### Selecting one of the crystals of two elements by its density

Goal: among 11 crystals of two elements, find one with a density of 6.3 g/cm³ within 0.2 g/cm³. The density is computed with PBE in VASP 6.6.1 for one candidate after another. The mean atomic mass of each candidate is known in advance, as listed here.

\begin{tabular}{lr}
\hline
candidate & mean atomic mass (u) \\
\hline
NiMo2 (fluorite) & 83.5 \\
Nb3Au (Pm-3n) & 118.9 \\
CrSi (zinc blende) & 40.0 \\
YGa3 (Cu3Au type) & 74.5 \\
MgZn (Amm2) & 44.8 \\
NbI4 (P4/mcc) & 120.1 \\
InBi (NiAs type) & 161.9 \\
Al6Te7 (P2\_1/m) & 81.2 \\
ZrO2 (P4\_2/nmc) & 41.1 \\
BiSe (rock salt) & 144.0 \\
Li2S (P6\_3/mmc) & 15.3 \\
\hline
\end{tabular}

I picked the candidate using earlier results for crystals of two elements, where the density is mostly higher when the mean atomic mass is higher.

For BiSe, the first candidate, I get 8.2 g/cm³. Above the target, so next comes Nb3Au, whose mean atomic mass is lower at 118.9 u. It gives 11.0 g/cm³. With Nb3Au the result moved away from the target. So mean atomic mass alone does not settle it, and I continue. Since the result is above the target, I picked a crystal with a lower mean atomic mass: CrSi, at 40.0 u. It gives 3.2 g/cm³. A straight line through the last two points gives a target mean atomic mass of roughly 71.4 u. Among those left, YGa3 is closest at 74.5 u, and its result is 6.3 g/cm³. This is the crystal I was looking for, so the search ends here.